**A hunt through point defects in crystals that contain sulfur for a given defect formation energy**

The search covers 14 point defects in crystals that contain sulfur. The goal is a defect formation energy of 3.97 eV, within 0.20 eV. One by one, candidates get a PBE+D3(BJ) calculation in CP2K 2026.2.

Earlier calculations supply one number per candidate: its maximum shift of a host atom. The table gives these numbers.

| candidate | crystal structure | defect | max. shift of a host atom (Å) |
|---|---|---|---|
| Sn2Se3S | P3m1 | S vacancy, cell of 23 atoms | 0.65 |
| GeSb2Te2S2 | – | S-on-Te antisite (next to 3 Sb), sheet, cell of 28 atoms | 0.05 |
| Sb2SeSI2 | P2_1/m | Se-on-S antisite, cell of 24 atoms | 0.07 |
| SnSeS | P3m1 | S-on-Sn antisite, +0.8% biaxial strain in the (0001) plane, cell of 27 atoms | 0.17 |
| ZnCd3S4 | Cm | Cd-on-Zn antisite, cell of 32 atoms | 0.18 |
| Bi2SO2 | P-3m1 | Bi interstitial, cell of 31 atoms | 2.75 |
| Al4Se3S | P3m1 | S vacancy, cell of 31 atoms | 0.15 |
| As4Se3S3 | – | S vacancy (site 2 of 3), sheet, cell of 29 atoms | 0.32 |
| SbSI | Pnma | S interstitial, cell of 25 atoms | 1.33 |
| Sn4Se3S5 | Cm | S-on-Se antisite (site 2 of 2), cell of 24 atoms | 0.03 |
| Ge2Se3S | – | Se vacancy (site 3 of 3), sheet, cell of 35 atoms | 0.28 |
| BiSb3Te4S2 | R3m | Te vacancy (site 4 of 4), cell of 29 atoms | 0.42 |
| Sb8Se5S7 | Pm | Se vacancy (site 3 of 5), cell of 39 atoms | 0.53 |
| Zn3Se2S | P6_3mc | S-on-Se antisite (site 1 of 2), cell of 36 atoms | 0.12 |

A rule of thumb guides the next pick. In earlier results for point defects in crystals that contain sulfur, those with a larger maximum shift of a host atom mostly have a higher defect formation energy.

The first candidate is the Te vacancy in BiSb3Te4S2. Its defect formation energy comes out at 1.80 eV. Too low. The S interstitial in SbSI has a larger maximum shift of a host atom, namely 1.33 Å, so it comes next. It gives 1.21 eV. The S interstitial in SbSI breaks the rule of thumb. Its result is further from the target. Other things besides the maximum shift of a host atom matter. The search continues. To bring the value up, we need a larger maximum shift of a host atom. The Bi interstitial in Bi2SO2 has 2.75 Å and gives 4.12 eV. That matches the target of 3.97 eV. The search ends here, after three runs.